Finding the pressure that gives SiH9C3Cl (P2_1/m) a set minimum direct gap

At which pressure does the minimum direct gap of SiH9C3Cl (P2_1/m) come to 5.706 eV, within 0.020 eV? We find out with LDA in VASP. The crystal structures come from an earlier relaxation with HSE06+D3. The runs exist for 0, 0.5, 1 and 1.5 GPa, and for no other settings.

At 0 GPa the calculation gives 5.494 eV.

With the first run placed at the extreme end of the range and its result too low, the search could only move in one direction. 0.5 GPa was therefore tried next, giving 5.612 eV.

The last two runs give a linear estimate of about 0.90 GPa. We choose 1 GPa, the closest setting, and find 5.715 eV.

This lies within the tolerance of the target, so the search ends.